At which strain along [001] under uniaxial stress does TiAlRu (Amm2) have a transverse strain of -0.872 %, within 0.100 %? To find out, we run rev-vdW-DF2 calculations in CP2K at several settings. Calculations are available only at -3, -1.5, +1.5 and +3 %, so the answer has to be chosen from among these settings.

We begin at -1.5 % and obtain 0.491 %.

As the value we have is too high, we use the fact that a crystal that is stretched in one direction usually shrinks across it to decide where to go next. This points to +3 %, for which the calculation gives -0.941 %.

The result agrees with -0.872 % to within the tolerance, and no further runs are needed.

By interpolation between the runs, the exact target of -0.872 % corresponds to about +2.78 %.